We have 10 crystals that contain strontium and want one with a shear modulus of 103.27 GPa, give or take 3.00 GPa. The shear modulus is obtained from PET-OMAD-S calculations in UPET, for one candidate after another. From earlier calculations, the candidates have these values of mean nearest-neighbour distance:

```
candidate      structure  mean nearest-neighbour distance (Å)
SrPt2Si           P6_222                               2.5484
SrAl2C2            P-3m1                               2.2321
Sr3Zn6Sb3As2P       P31m                               2.6599
Sr4SeO3            Pm-3m                               2.7493
SrCa4S5             R-3m                               2.8396
Sr2AlCdHg4          R-3m                               3.1277
Ba3SrTe4           Pm-3m                               3.4355
SrScB4C4            P4/m                               1.7504
BaSr2Al3Ge3H3         R3                               2.1303
BaSrCd10          P6/mmm                               3.0221
```

The choice is guided by what earlier results show for crystals that contain strontium, namely that a larger mean nearest-neighbour distance mostly comes with a lower shear modulus. The search begins with SrCa4S5, which gives 38.14 GPa. That is too low, so next we take a crystal with a smaller mean nearest-neighbour distance: SrScB4C4, whose mean nearest-neighbour distance is 1.7504 Å. It gives 102.45 GPa. This is the crystal we were looking for, and the search ends here.